For GeSn (zinc blende), the share of Sn replaced by Si is sought at which the mean nearest-neighbour distance equals 2.42 Å within 0.01 Å. The search uses PBE as implemented in VASP. It should be borne in mind that the workflow permits runs at 0, 25, 50, 75 and 100 % alone.

The search begins at 0 %, where the value is 2.69 Å. Next is 25 %, which gives 2.55 Å. It was chosen because the first run, at an extreme of the range, gave a value above the target, so only one side of the range was left to search. The last two points, joined by a straight line, meet the target at around 48 %. Taking the nearest available setting, 50 %, the result is 2.51 Å. The step helped but fell short, and so 100 %, beyond it, is tried next. It gives 2.42 Å. This is within tolerance of the target, so the search ends here.